The minimum optical phonon frequency of W2MoSi6 (C222) is to be brought to 149 cm⁻¹, within 1 cm⁻¹, by adjusting the biaxial strain in the (001) plane. Each run is a PBE calculation in VASP 6.6.1. Results can be obtained at 0, +1, +2 and +3 % and at no other setting.

Starting at 0 %, one obtains 153 cm⁻¹. At the extreme setting used first, the value was too high. This leaves only the settings on one side to be tried. The run at +2 % gives 145 cm⁻¹. Linear estimation from the last two runs suggests +1.0 %. Taking the nearest available setting, +1 %, one obtains 150 cm⁻¹. This falls within the tolerance of the target, so the search ends.